For ZnCu2SiS4 (Pmn2_1), the biaxial strain in the (001) plane is varied until the density comes to 4.013 g/cm³ within 0.010 g/cm³, with each run calculated by PET-OMat-S in UPET 0.3.1. The available settings are -3.6, -2.4, -1.2 and 0 %, and runs at settings in between are not possible.

A first run at 0 % comes out at 3.946 g/cm³.

So far the result is too low. It is known that stretching a crystal usually lowers its density. Following this, the search moves to -1.2 % and obtains 4.013 g/cm³. That is close enough to 4.013 g/cm³, and the search stops after two runs.